This section searches 10 crystals that contain bismuth for a Debye temperature of 360.4 K, within 10.0 K. Calculations are done individually with VASP, using PBEsol. Values of mean nearest-neighbour distance for each candidate, from earlier calculations, are listed below.

| candidate | structure | mean nearest-neighbour distance (Å) |
|---|---|---|
| Cs2NaBiCl6 | Fm-3m | 2.915 |
| NaTi2BiO6 | P4/mmm | 2.075 |
| Tl2Bi2Te3Se | Cm | 3.089 |
| CaMg2Bi2 | P-3m1 | 2.986 |
| CaAuBi | half-Heusler | 2.966 |
| Li2Mg2BiAs | P-4m2 | 2.749 |
| Nb6BiSb | Pm-3 | 2.692 |
| Ca2ScBiO6 | R-3 | 2.136 |
| ScAlBi2O6 | R-3 | 2.034 |
| AlBiO3 | R3c | 1.974 |

In earlier results for crystals that contain bismuth, mean nearest-neighbour distance and Debye temperature mostly change in opposite directions. Candidates are chosen accordingly.

1. The search starts with Cs2NaBiCl6, which gives 173.4 K.
2. Since the value is below the target, NaTi2BiO6 is chosen next for its smaller mean nearest-neighbour distance of 2.075 Å. It yields 562.4 K.
3. Too high. Moving to a larger mean nearest-neighbour distance, the next run is Li2Mg2BiAs (mean nearest-neighbour distance 2.749 Å), with a result of 303.1 K.
4. Fitting a straight line to the last two points, the target corresponds to a mean nearest-neighbour distance near 2.600 Å. Nb6BiSb, at 2.692 Å, is the nearest candidate left and yields 360.5 K.

The crystal therefore matches the target, and no further candidates are needed.